### Screening crystals that contain phosphorus for a set value of minimum direct gap

Candidates from a set of 12 crystals that contain phosphorus are calculated in turn, with HSE06@PBE in GPAW, until one has a minimum direct gap within 0.07 eV of 1.55 eV. All structures had been relaxed with PBE before these calculations.

Known values of mean atomic mass for the candidates are listed below.

```
candidate	structure	mean atomic mass (u)
Al3GaP4	P-43m	34.3
Ga2AsP	Cm	61.3
In6AsP5	R3	76.6
K4P3Br3	Cm	48.9
BaZnPF	P4/nmm	63.2
Al3BSbAs2P	Amm2	49.3
AlIn3As2P2	Pmm2	72.9
Al2GaInP4	Pm	45.3
K2NaGaP2	Ibam	38.8
Al4GaAs2P3	Imm2	42.0
BP	zinc blende	20.9
CdP	Pbca	71.7
```

The choice is guided by earlier results for crystals that contain phosphorus. In these, a higher mean atomic mass mostly accompanies a smaller minimum direct gap.

The first candidate is In6AsP5. Its minimum direct gap comes out as 0.92 eV.

The result falls short of the target. The next candidate should have a lower mean atomic mass, and Ga2AsP, at 61.3 u, is chosen. It yields 1.59 eV.

This crystal is the one sought, and the search ends.